Our question is which of 9 crystals that contain phosphorus has a volume per atom of 12.98 Å³, allowing a tolerance of 0.40 Å³. We calculate the volume per atom with LDA in GPAW, one candidate after another.

For each candidate the mean atomic mass is known in advance, as the following table shows.

| candidate | mean atomic mass (u) |
|---|---|
| AlP2N3 (P-3m1) | 21.8 |
| YZnAgP2 (P3m1) | 64.8 |
| AlGa2AsP2 (I-4m2) | 50.5 |
| NiSi3P4 (I-42m) | 33.4 |
| B2PN (R3m) | 16.7 |
| LiAlPBr (R3m) | 36.2 |
| MgZn2AsP (P3m1) | 52.2 |
| B4P3N (Cm) | 18.8 |
| SrCuP (P6_3/mmc) | 60.7 |

To choose among the candidates, we rely on earlier results for crystals that contain phosphorus. In those, a higher mean atomic mass has mostly been accompanied by a larger volume per atom.

Our first choice is B4P3N. Its volume per atom turns out to be 9.90 Å³.

This is too low, so we next try a crystal with a higher mean atomic mass: NiSi3P4, whose mean atomic mass is 33.4 u. It gives 16.97 Å³.

Estimate by straight line: mean atomic mass ≈ 25.2 u. Next AlP2N3 (21.8 u): 11.71 Å³.

At this point the search has come to an end without a match. Judging from the results so far and the rule that guided the search, the crystal we are looking for should have a mean atomic mass between 21.8 u and 33.4 u. However, none of the candidates we have not yet tried falls in that range, so there is nothing left to test. The closest result we obtained was that of AlP2N3, at 11.71 Å³, after three runs in total.